I searched for the biaxial strain in the (110) plane that gave TiNiSi (half-Heusler) a mean nearest-neighbour distance of 2.3294 Å within 0.0050 Å, calculating each setting with PET-MAD-S 1.6 in UPET 0.3.1. The set of settings open to calculation was -3.6, -2.4, -1.2 and 0 %, and nothing else.

Starting at -2.4 %, I got 2.3438 Å.

The result so far was too high, and stretching a crystal usually moves its atoms apart. That pointed to -3.6 % as the next setting, which gave 2.3177 Å.

I stopped once it was clear that no setting would work. -3.6 % and -2.4 % are neighbours, and their results enclosed 2.3294 Å, but neither came within the tolerance. A straight line through the two results crosses the target at about -3.1 %. The closest actual result was 2.3177 Å, for -3.6 %.